Which of 14 crystals of space group R3m has a maximum zone-centre phonon frequency without LO shift of 176.84 cm⁻¹, within 30.00 cm⁻¹, is examined here with SevenNet-0 in SevenNet, the maximum zone-centre phonon frequency without LO shift being calculated for one candidate at a time. As a starting point, the bulk modulus of each candidate, as determined in earlier calculations, is shown below.

```
candidate    bulk modulus (GPa)
Li2V3MnO8                 105.5
Si3PbC4                   155.6
Cd3PbSe4                   38.4
Ti4CrFe2Pt                193.9
In2CS                      73.7
TiMo2Si2C5                219.6
MgZn4S5                    66.8
ScZnInO4                  146.5
AlGa4SbAs4                 53.2
ZnNiTe2                    42.1
In5SbAs2P2                 41.9
Mg2Zn5CdO8                118.4
BaHfO2F2                  117.0
Mg4Zn4Se3S5                56.8
```

Earlier results indicate that, within crystals of space group R3m, the maximum zone-centre phonon frequency without LO shift mostly rises with the bulk modulus: those with a higher bulk modulus have a higher maximum zone-centre phonon frequency without LO shift. The search was directed on this basis.

1. The first crystal examined is Mg2Zn5CdO8, and its maximum zone-centre phonon frequency without LO shift is 584.48 cm⁻¹.
2. This result is too high, so a crystal with a lower bulk modulus is taken next: Cd3PbSe4, with a bulk modulus of 38.4 GPa. It gives 175.88 cm⁻¹.

The target of 176.84 cm⁻¹ is reached within the tolerance, and the search was completed after two runs with this crystal.